Co2Ni2Cu (R-3m): determination of the biaxial strain in the (0001) plane required for a specified volume per atom

The aim is to establish, by PET-OMat-S calculations in UPET, the biaxial strain in the (0001) plane at which the volume per atom of Co2Ni2Cu (R-3m) equals 10.738 Å³ to within 0.050 Å³. Only the settings -3, -1.5, 0, +1.5 and +3 % are available for calculation.

A first calculation at +1.5 % yields 11.239 Å³. The result stands too high, and stretching a crystal usually gives it more volume. On that basis -1.5 % is chosen next and gives 10.773 Å³. The result is within tolerance of the target of 10.738 Å³, and the search closes here.